### Selecting a candidate by elastic constant C11 from crystals that contain strontium

Question: which of 12 crystals that contain strontium has an elastic constant C11 of 68.6 GPa, within 8.0 GPa? The elastic constant C11 is calculated for one candidate at a time with PET-MAD-S 1.6 in UPET. The table below lists the mean nearest-neighbour distance of each candidate, taken from earlier calculations.

```
candidate          structure  mean nearest-neighbour distance (Å)
Sr2PBr                  R-3m                                 3.09
SrMoGeO6                P312                                 1.97
BaSrMg4Sb4             P-3m1                                 3.00
SrAl2Ga2               P-3m1                                 2.71
Sr2TlAsI2              P-6m2                                 3.32
SrTiO3      cubic perovskite                                 2.11
BaSrCl2F2               R-3m                                 2.80
SrHgF3                   R3c                                 2.43
Sr2ZnP2               I4/mmm                                 2.53
Sr3SeS2                P-3m1                                 3.05
BaSrSn6                Fm-3m                                 3.48
BaSrIn6                Fm-3m                                 3.47
```

Guided by earlier results for crystals that contain strontium, where a larger mean nearest-neighbour distance mostly came with a lower elastic constant C11, the search picks candidates accordingly. SrMoGeO6 was calculated first and gives 239.6 GPa. The value is above target. A larger mean nearest-neighbour distance should help, so BaSrMg4Sb4 (mean nearest-neighbour distance 3.00 Å) was run next and gives 71.8 GPa. Since this crystal fits, the search stops after two runs.